### Finding the pressure that gives LaInPd2 (P6_3/mmc) a chosen volume per atom

The goal here is to find the pressure at which LaInPd2 (P6_3/mmc) has a volume per atom of 20.8 Å³, within 0.1 Å³. We answer this with PBEsol, using CP2K. The set of allowed settings is limited to 0, 2, 4 and 8 GPa.

As a starting point, we take 0 GPa. The result is 21.6 Å³. At this point the value is too high. It is known that pressure lowers the volume per atom, so the search moves to 4 GPa. The result there is 20.8 Å³. This is within the tolerance, so the search ends after two runs.